What biaxial strain in the (001) plane brings the band gap of Al5InP6 (C222) to 1.37 eV, within 0.01 eV? This was settled by calculations with PBEsol, using VASP. The settings at which runs are possible are limited to -2.25, -1.5, -0.75 and 0 %.

First, a run at 0 % was made, giving 1.49 eV. Since the first run already used an extreme setting and its value came out too high, the search could only continue in one direction. The next run was made at -1.5 %, which gave 1.37 eV. With this result the target of 1.37 eV is reached within the tolerance, and the search was ended after two runs.